We look for the share of Sn replaced by Hf that brings the density of Sn2SeS3 (P-3m1) to 6.393 g/cm³, with a tolerance of 0.080 g/cm³. Each run uses r2SCAN+rVV10 in the unnamed code. You can run the calculation only at 0, 25, 50, 75 and 100 %.

A first calculation at 50 % gives 5.496 g/cm³. This lies too low. To learn which way the value moves, a second run at 25 % follows, giving 5.133 g/cm³. The last step went the wrong way, so the next run goes to the other side, to 100 %. It gives 6.360 g/cm³. With 6.360 g/cm³ at 100 %, the target is met, and the search ends after three runs.